Screening films with (110) faces for work function

Given 13 films with (110) faces, we look for one whose work function equals 3.0 eV within 0.1 eV, calculating candidates one by one with PBEsol in VASP. For each candidate, the mean nearest-neighbour distance from earlier calculations is:

```
candidate        crystal structure                     film  mean nearest-neighbour distance (Å)
LiNi2Ag(110)                     –   8 Å, Li at the surface                                2.475
AgW2(110)                        –  13 Å, Ag at the surface                                2.708
TiZn(110)                CsCl type                   11.0 Å                                2.682
Al4CoPtRu2(110)             P4/mmm                    8.4 Å                                2.502
FeCoB(110)                    Fmmm                    5.3 Å                                2.029
AlCo(110)                        –  10 Å, Al at the surface                                2.417
CsRb3(110)                   Fm-3m                   12.0 Å                                4.849
NbRh(110)                   P4/mmm                    4.0 Å                                2.638
Al2NiAgRu(110)                I4mm                    4.2 Å                                2.446
Al2NiRu(110)                P4/mmm                    8.4 Å                                2.480
CrB4(110)                     Immm                    9.7 Å                                1.775
LaMgAg2(110)               Heusler                    7.6 Å                                2.981
Mg2AgPt(110)                P4/mmm                    6.6 Å                                2.683
```

The choice is guided by a trend seen in earlier results for films with (110) faces: a larger mean nearest-neighbour distance mostly comes with a smaller work function. Start with CsRb3(110). The result is 2.2 eV. This is too low, so a crystal with a smaller mean nearest-neighbour distance is tried next: LaMgAg2(110), whose mean nearest-neighbour distance is 2.981 Å. It gives 3.0 eV. The condition is satisfied, and the search is complete after two runs.